Matching a target entropy at 298 K within a set of crystals that contain scandium

Using PBEsol in Quantum ESPRESSO 7.5, we work through 10 crystals that contain scandium, one at a time, in search of an entropy at 298 K of 34 J/(K·mol of atoms) within 1 J/(K·mol of atoms). Earlier calculations give the mean nearest-neighbour distance of each candidate, as the following table lists.

```json
[
  {"candidate": "ScZr2B6 (R-3m)", "mean nearest-neighbour distance (Å)": 2.045},
  {"candidate": "ScInN2 (R3m)", "mean nearest-neighbour distance (Å)": 2.102},
  {"candidate": "ScAu (CsCl type)", "mean nearest-neighbour distance (Å)": 2.904},
  {"candidate": "ScAl3N4 (Cm)", "mean nearest-neighbour distance (Å)": 1.912},
  {"candidate": "YScP2O8 (I-4m2)", "mean nearest-neighbour distance (Å)": 1.663},
  {"candidate": "ScCu (CsCl type)", "mean nearest-neighbour distance (Å)": 2.774},
  {"candidate": "ScN (rock salt)", "mean nearest-neighbour distance (Å)": 2.233},
  {"candidate": "ScAlIr2 (P4/mmm)", "mean nearest-neighbour distance (Å)": 2.674},
  {"candidate": "ScAg (CsCl type)", "mean nearest-neighbour distance (Å)": 2.928},
  {"candidate": "ScIn3 (Cu3Au type)", "mean nearest-neighbour distance (Å)": 3.149}
]
```

Earlier results for crystals that contain scandium show that those with a larger mean nearest-neighbour distance mostly have a higher entropy at 298 K. This guides the choice of candidates.

1. We begin with ScAl3N4, which gives 12 J/(K·mol of atoms).
2. To bring the result up, we take a crystal with a larger mean nearest-neighbour distance, namely ScCu at 2.774 Å. Its result is 38 J/(K·mol of atoms).
3. A linear estimate from the last two results places the target near a mean nearest-neighbour distance of 2.641 Å. The nearest remaining candidate is ScAlIr2 (2.674 Å), which yields 29 J/(K·mol of atoms).

After three runs, the search ends without a match. The results so far and the rule that guides the search place the wanted crystal at a mean nearest-neighbour distance between 2.674 Å and 2.774 Å, yet none of the untried candidates falls in this range. The closest result is that of ScCu, at 38 J/(K·mol of atoms).